Matching a wanted band gap among crystals that contain nitrogen

The search covers 17 crystals that contain nitrogen, looking for one with a band gap of 2.130 eV, within 0.100 eV. Each candidate is calculated separately with PBEsol in Quantum ESPRESSO 7.5. The structures themselves come from an earlier relaxation with PBE.

The mean atomic masses of all candidates are known from the start:

| candidate | structure | mean atomic mass (u) |
|---|---|---|
| ScGaN2 | R3m | 35.67 |
| AlIn2AsN4 | Pm | 48.45 |
| Al5GaN6 | R3 | 24.06 |
| Al4GaInN6 | Cm | 31.38 |
| GaAl3N4 | Pm | 25.84 |
| LaCuNCl | R3m | 62.98 |
| Sc4In3N7 | R-3m | 44.45 |
| Zr2HfCrN4 | R3m | 58.62 |
| ScHfN2 | P4/nmm | 62.87 |
| Ga3AlN4 | P3m1 | 36.52 |
| WN | P6_3/mmc | 98.92 |
| Ta5NbN6 | Cm | 90.14 |
| Sc3Ga2N5 | I4/mmm | 34.43 |
| NaCNO | R3m | 16.25 |
| YGa2N3 | P3m1 | 45.06 |
| Cr6RhRuN2 | P4/mmm | 54.40 |
| ZrHfTiN3 | Imm2 | 59.93 |

Among crystals that contain nitrogen, a higher mean atomic mass has mostly gone with a smaller band gap in earlier results, and the search uses this to pick candidates. For Cr6RhRuN2, the first candidate, the result is 0.000 eV. The value falls short, which calls for a lower mean atomic mass. Next comes GaAl3N4, with 25.84 u, and it yields 3.328 eV. A linear estimate from the last two results points to a mean atomic mass near 36.12 u. The closest remaining candidate is Ga3AlN4, with 36.52 u, and its result is 2.099 eV. This is the crystal the search was looking for, found after three runs.